# Electron affinity of Al4GaAs5 (I-4) as a function of thickness of a film with (100) faces

Calculations in VASP with r2SCAN are used here. They should find the thickness of a film with (100) faces at which Al4GaAs5 (I-4) reaches an electron affinity of 4.384 eV, within 0.002 eV. The geometry was not relaxed here. That step used PBEsol beforehand. Only a limited set of settings is available. It consists of 4.5, 9, 13.5 and 18 Å.

We start at 18 Å. The result is 4.332 eV.

The first run used the setting at one end of the range. Its result was too low. Only settings on one side remain, so 9 Å comes next. It gives 4.383 eV. This is within the tolerance. The search ends.